Target: a volume per atom of 22.33 Å³ for BeTe (zinc blende), within 0.40 Å³. Variable: share of Te replaced by S. Method: PBEsol in VASP 6.6.1. Only the following settings are available: 0, 25, 50, 75 and 100 %.

First run: 75 %, giving 16.02 Å³. This is too low. One run does not show the direction. A second run at 100 % gives 14.18 Å³. The last change made things worse. Going the other way, the run at 50 % gives 17.92 Å³.

Right direction, too short a step. So 25 % is next. Result: 19.94 Å³. The value moved toward the target but did not reach it. A run further on, at 0 %, gives 22.09 Å³. That meets the tolerance, and the search stops after five runs.

The runs described so far are listed below in order.

```
share replaced (%)  volume per atom (Å³)
75                                 16.02
100                                14.18
50                                 17.92
25                                 19.94
0                                  22.09
```